Finding the biaxial strain in the (001) plane that gives In2AsN (P-4m2) a target mean nearest-neighbour distance

This page tracks a search for the biaxial strain in the (001) plane that brings the mean nearest-neighbour distance of In2AsN (P-4m2) to 2.314 Å within 0.001 Å, with each run done in VASP at the r2SCAN level. Because runs can only be done at -3, -2, -1 and 0 %, the question has to be settled at one of these settings.

The search begins at 0 %, where the value is 2.334 Å. Our current value is too high. Physics points the way here: stretching a crystal usually moves its atoms apart. Following that, we moved to -1 % and obtained 2.327 Å. A linear estimate based on the last two runs suggests about -2.9 %, so the next run is at -3 %, which comes out at 2.314 Å. With that, the result sits within the tolerance of the target, and the search closes after three runs.